Finding the strain along [100] under uniaxial stress that gives PbGeO3 (Cm) the density I want

To find the strain along [100] under uniaxial stress at which PbGeO3 (Cm) has a density of 7.513 g/cm³ (within 0.010 g/cm³), I ran a series of LDA calculations with VASP 6.6.1. Only -2, -1, 0, +1 and +2 % are available as settings for the runs.

The first run, at +2 %, gives 7.489 g/cm³. Because stretching a crystal usually lowers its density, a result that is too low points toward +1 %. Running that setting gives 7.550 g/cm³. The target of 7.513 g/cm³ lies between the results for +1 % and +2 %, which are neighbouring settings, but neither result is within the tolerance. The closest is +2 % at 7.489 g/cm³, and a straight line between the two results would reach the target at about +1.6 %.